For YGa3O6 (R3), the biaxial strain in the (0001) plane is adjusted until the calculated density lies within 0.010 g/cm³ of 5.974 g/cm³. All runs use MACE-MPA-0 in MACE 0.3.16. Runs can be performed at -3, -2, -1 and 0 %, and at no other setting.

At 0 % the calculation yields 5.901 g/cm³. The setting -1 % is chosen next, since the value so far is too low and stretching a crystal usually lowers its density. The calculation at -1 % gives 5.971 g/cm³. The deviation from 5.974 g/cm³ is within the tolerance. The search is complete after two runs.